Searching among crystals with the Heusler structure for a given degree of spin polarisation near the Fermi level

Which of 10 crystals with the Heusler structure has a degree of spin polarisation near the Fermi level of 29 %, within 3 %? The degree of spin polarisation near the Fermi level is calculated with PBE in VASP, one candidate at a time. These calculations use structures previously relaxed with PBEsol.

Each candidate comes with a known mean atomic mass, listed below.

| candidate | mean atomic mass (u) |
|---|---|
| FeRu2Sn | 94.17 |
| MnInNi2 | 71.79 |
| Fe2RuPb | 104.99 |
| MnNi2Sb | 73.52 |
| MnNi2Sn | 72.76 |
| MnGaCo2 | 60.63 |
| CrRu2Si | 70.56 |
| MnFe2Si | 48.68 |
| CoRu2Sn | 94.95 |
| MnCo2Si | 50.22 |

Earlier results for crystals with the Heusler structure show that those with a higher mean atomic mass mostly have lower values of degree of spin polarisation near the Fermi level. This guides the choice.

1. For MnNi2Sb, the first candidate, the degree of spin polarisation near the Fermi level is 10 %.
2. The value is too low, so CrRu2Si is tried next for its lower mean atomic mass of 70.56 u. It gives 94 %.
3. The value is too high, so MnNi2Sn is tried next for its higher mean atomic mass of 72.76 u. It gives 29 %.

This is the crystal that was looked for, and the search ends.